At which pressure does K2Se (antifluorite) have an isotopically pure lattice thermal conductivity at 300 K of 5.24 W/(m K), within 0.10 W/(m K)? We answer this question with PBEsol calculations in Quantum ESPRESSO 7.5. The calculations are possible at 0, 1, 2 and 4 GPa and at no other setting.

The search starts at 1 GPa, where the result is 4.00 W/(m K).

The result falls short of the target. To find the direction, we need a second run, and at 2 GPa it gives 4.82 W/(m K).

We keep the direction of the last step and go further, to 4 GPa, where we get 5.48 W/(m K).

The search ends here without a setting that works. Between 2 GPa and 4 GPa the result crosses 5.24 W/(m K), but both values fall outside the tolerance. Of the two, 4 GPa comes closest with 5.48 W/(m K). A straight line between them hits the target at roughly 3.3 GPa.